# The strain normal to the plane of ThLaW2B8 (Amm2) as a function of the biaxial strain in the (001) plane

This section asks which biaxial strain in the (001) plane gives ThLaW2B8 (Amm2) a strain normal to the plane of -0.333 %, within 0.070 %. Each run is an r2SCAN+D3(BJ)-ATM+SOC calculation in the unnamed plane-wave code. We can run calculations at -1.5, -0.75, +0.75 and +1.5 %, and at no other settings.

We start at +1.5 %, which gives -0.732 %. It is well established that a crystal that is stretched in a plane usually gets thinner across it. With the current value too low, the sensible next choice is +0.75 %, and it yields -0.366 %. That is within the tolerance, so the search stops here.